A crystal with a chosen Young's modulus among crystals that contain chlorine

This search covers 14 crystals that contain chlorine. The target Young's modulus is 27.10 GPa, within 3.00 GPa. Candidates are calculated one after the other with MACE-MPA-0 in MACE 0.3.16. The candidates and their volume per atom, as known from earlier calculations, are as follows.

\begin{tabular}{lrr}
\hline
candidate & structure & volume per atom (Å³) \\
\hline
Na6IClO2 & P4/mmm & 20.7 \\
In2ICl & P4/mmm & 39.6 \\
ErBi2ClO4 & P4/mmm & 17.1 \\
Y4PClO4 & P2/m & 17.1 \\
La6In8ICl & I4/m & 29.4 \\
CsBa2AsCl2 & P-6m2 & 39.3 \\
Li6MgCl8 & Fm-3m & 18.7 \\
Cs2TiCl6 & Fm-3m & 33.1 \\
LaY3Cl12 & P-6 & 25.7 \\
Na3CuCl4 & P-43m & 27.8 \\
Li12I2BrCl9 & C2/m & 19.3 \\
Cs2SnPbCl6 & P4/mmm & 36.9 \\
Mn2PCl & P-6m2 & 16.4 \\
Cs2MoCl6 & Fm-3m & 34.8 \\
\hline
\end{tabular}

Guide for the search: in earlier results for crystals that contain chlorine, the Young's modulus is mostly lower where the volume per atom is larger.

1. LaY3Cl12 is calculated first. The Young's modulus is 30.85 GPa.
2. Too high. So the next candidate has a larger volume per atom. This is La6In8ICl, at 29.4 Å³. Result: 72.55 GPa.
3. La6In8ICl moved the value away from the target, against the rule of thumb. The volume per atom alone does not decide the result. The search continues. Since the result was too high, we chose In2ICl, with a larger volume per atom of 39.6 Å³. It gave 15.74 GPa.
4. A straight line through the last two results puts the target at a volume per atom of about 37.6 Å³. Closest among those left is Cs2SnPbCl6 (36.9 Å³), which gives 27.53 GPa.

This crystal is the one sought. The search ends.